Among 11 crystals that contain tantalum, we look for an effective electron mass of 0.245 mₑ, within 0.050 mₑ. The effective electron mass of each candidate is calculated in turn, with r2SCAN in VASP. The following table gives the band gap for each candidate, as obtained in earlier calculations.

| candidate | structure | band gap (eV) |
|---|---|---|
| ScTaO4 | I4_1/a | 4.3 |
| Ca2TaInO6 | I4/m | 4.6 |
| K3TaNb2B2O12 | Amm2 | 2.7 |
| LuMg2TaO6 | P4/mmm | 0.5 |
| TaNO | P2_1/c | 2.3 |
| TaAlSiGeO8 | I-4m2 | 4.3 |
| MgTa2O6 | Cmmm | 3.0 |
| Ta2Zn4O9 | P-3c1 | 3.5 |
| YTaSiGeO8 | I-4m2 | 3.9 |
| LaTaSn2O6 | R-3 | 2.9 |
| CaLi2Ta2O7 | I4/mmm | 2.6 |

The search is guided by a trend seen in earlier results for crystals that contain tantalum, where a larger band gap mostly goes with a larger effective electron mass. The search starts at CaLi2Ta2O7, and the effective electron mass we obtain is 0.447 mₑ. Too high. We therefore choose TaNO, with a smaller band gap of 2.3 eV, and obtain 0.885 mₑ. This is a reminder that band gap is only a guide. The result for TaNO went the wrong way, and the search goes on. To bring the result down, we pick a crystal with a smaller band gap, namely LuMg2TaO6 at 0.5 eV. The calculation gives 0.270 mₑ. That is within the tolerance, so this crystal is the one we wanted.